**Identifying a crystal with a specified bulk modulus among crystals of space group C2/m**

The aim was to find which of 10 crystals of space group C2/m has a bulk modulus of 131.6 GPa, within 7.0 GPa. Candidates were calculated one after another using rigid-ion Morse in LAMMPS. For each candidate, the mean nearest-neighbour distance has been calculated previously. The values are collected below.

```
candidate	mean nearest-neighbour distance (Å)
Sr3Ca2O5	2.4575
Li2MgGeO4	1.9529
Al4SnO8	1.7914
Zr2TiSiO8	1.8930
Al4SiO8	1.7262
Si2GeSnO8	1.8266
Ba2Sn3O8	2.1297
Al4GeO8	1.7595
ZnSiO3	1.7879
ZrTiZn2O6	1.9396
```

In earlier results for crystals of space group C2/m, crystals whose mean nearest-neighbour distance is larger mostly have a lower bulk modulus. We rely on this trend when selecting candidates. ZnSiO3 was calculated first and gave a bulk modulus of 186.0 GPa. Since the value was above the target, we chose a crystal with a larger mean nearest-neighbour distance. The choice was Li2MgGeO4, at 1.9529 Å, which gave 135.4 GPa. It is therefore the crystal that was looked for. The search required two runs.